# LaAl2BiO6 (P4_2/mcm): finding the pressure that gives a chosen change in volume per atom

This section determines the pressure at which LaAl2BiO6 (P4_2/mcm) attains a change in volume per atom of −5.274 %, with a tolerance of 0.200 %. All runs use PBEsol in the unnamed code. The available runs are limited to 4, 8, 12 and 16 GPa.

At 4 GPa, the calculation yields −1.921 %. The opening run sat at one end of the range of settings. Its value is too high. This leaves only the settings on one side. The search continues with 8 GPa, which yields −3.669 %. By a linear estimate, the target lies at about 11.7 GPa. The closest setting we can use is 12 GPa, which gives −5.269 %. The result falls within the tolerance around the target. The search is complete after three runs.